**Step by step: setting the density of BaSrZr2O6 (P4/mmm) with the pressure**

For BaSrZr2O6 (P4/mmm), we want to find the pressure at which the density comes to 5.767 g/cm³, within 0.010 g/cm³. We answer this with calculations using rigid-ion Morse in LAMMPS. Before we look for an answer, keep in mind that calculations can only be run at a fixed set of settings, namely 0, 2, 4, 6 and 8 GPa.

To start, we run the calculation at 0 GPa. It gives 5.734 g/cm³.

At this point the result is too low. Here a basic fact helps us: pressure raises the density. Following it, we choose 2 GPa for the next run and obtain 5.796 g/cm³. The search stops here with no match. A straight line between the results for 0 GPa and 2 GPa reaches 5.767 g/cm³ at about 1.1 GPa, but those two neighbouring settings are the nearest we can use, and neither result is within the tolerance. The closer one is 2 GPa, at 5.796 g/cm³.